## Which of the crystals that contain potassium has the minimum direct gap I was after

I searched 12 crystals that contain potassium for a minimum direct gap of 0.706 eV, with a tolerance of 0.100 eV, calculating one candidate at a time with PBE in GPAW. From earlier calculations I already had the volume per atom of each candidate:

<table>
<tr><th>candidate</th><th>structure</th><th>volume per atom (Å³)</th></tr>
<tr><td>K6AsP</td><td>P-6m2</td><td>37.0</td></tr>
<tr><td>KMgBi</td><td>P4/nmm</td><td>34.4</td></tr>
<tr><td>K3Sb</td><td>Fm-3m</td><td>38.9</td></tr>
<tr><td>K2TaNbO6</td><td>Fm-3m</td><td>13.0</td></tr>
<tr><td>K2HCl</td><td>P4/mbm</td><td>25.7</td></tr>
<tr><td>KNbSe2</td><td>P6_3/mmc</td><td>23.2</td></tr>
<tr><td>KSr2AsCl2</td><td>P-6m2</td><td>32.6</td></tr>
<tr><td>KTi2BiO6</td><td>P4/mmm</td><td>12.2</td></tr>
<tr><td>K5NaSe3</td><td>P-62m</td><td>37.3</td></tr>
<tr><td>KNaTa2O6</td><td>P4/mmm</td><td>12.9</td></tr>
<tr><td>KLiBr2</td><td>P4/mmm</td><td>27.4</td></tr>
<tr><td>K4HgAs2</td><td>R-3m</td><td>39.3</td></tr>
</table>

Among crystals that contain potassium, a larger volume per atom has mostly gone with a smaller minimum direct gap in earlier results. I relied on that when picking candidates.

1. I began with KNbSe2. Its minimum direct gap comes out at 1.113 eV.
2. This is too high, so a crystal with a larger volume per atom is next: K2HCl, with 25.7 Å³. It gives 3.845 eV.
3. That result for K2HCl goes against the trend, so the volume per atom alone doesn't decide it. I continued from this point. With the value too high, the next candidate is K4HgAs2, with a larger volume per atom (39.3 Å³). It yields 0.765 eV.

So this is the crystal I was looking for.